Among 12 crystals of three elements, the one with a maximum zone-centre phonon frequency without LO shift of 245 cm⁻¹, within 20 cm⁻¹, is sought. The maximum zone-centre phonon frequency without LO shift is calculated for one candidate at a time, with PBE in SIESTA. Earlier calculations give the following values of volume per atom for the candidates.

```
candidate         structure  volume per atom (Å³)
TiMoS4                 Cmmm                19.349
K2LiSb                 Cmcm                36.203
KMgF3      cubic perovskite                13.460
CdSn2S3               P-3m1                23.778
VInO4              I4_1/amd                12.847
MgHfO3                  R32                11.860
TiPtGe         half-Heusler                18.033
VW2N3                 P-6m2                 9.897
SrCaO2                 R-3m                15.787
Mg2ZnPt3               R-3m                16.980
In2CdO4              spinel                14.708
Mg4Te3Se              P-4m2                32.972
```

The choice is guided by earlier results for crystals of three elements. In these, a larger volume per atom mostly went with a lower maximum zone-centre phonon frequency without LO shift.

For KMgF3, taken first, a maximum zone-centre phonon frequency without LO shift of 442 cm⁻¹ is found. The result is too high. A larger volume per atom is therefore sought. CdSn2S3 is chosen (23.778 Å³), and it gives 239 cm⁻¹. With this crystal, the search is complete after two runs.